At which strain along [100] under uniaxial stress does NiPS3 (C2/m) attain a volume per atom of 18.20 Å³, within 0.02 Å³? The question was addressed by a series of rev-vdW-DF2 calculations in VASP. Of all conceivable settings, runs are possible only at 0, +1, +2 and +3 %.

The first run, at 0 %, gave 18.10 Å³. It is known that stretching a crystal usually gives it more volume. Because the current value is too low, +2 % was chosen next, and it yielded 18.31 Å³.

A straight line through the last two runs reaches the target at about +1.0 %. The nearest available setting, +1 %, gave 18.21 Å³. With this result inside the tolerance, the search was concluded after three runs.